Finding the biaxial strain in the (0001) plane that gives Si (P6_3/mmc) the right mean nearest-neighbour distance

The aim here is to find the biaxial strain in the (0001) plane at which the mean nearest-neighbour distance of Si (P6_3/mmc) reaches 2.3903 Å, within 0.0010 Å. Calculations with PBE in ABINIT 10.8.3 provide the answer. Runs are available at 0, +1, +2 and +3 % and at no other settings.

A first calculation at 0 % yields 2.3632 Å. It is known that stretching a crystal usually moves its atoms apart. Since the value found so far is too low, the search shifts accordingly to +1 %, where the result is 2.3798 Å.

A linear estimate from the last two runs points to roughly +1.6 %, so the next run uses the nearest available setting, +2 %, and yields 2.3868 Å. That moved in the right direction without quite getting there, and a run further on at +3 % gives 2.3896 Å. This is within the tolerance of the target value, so no further runs are needed.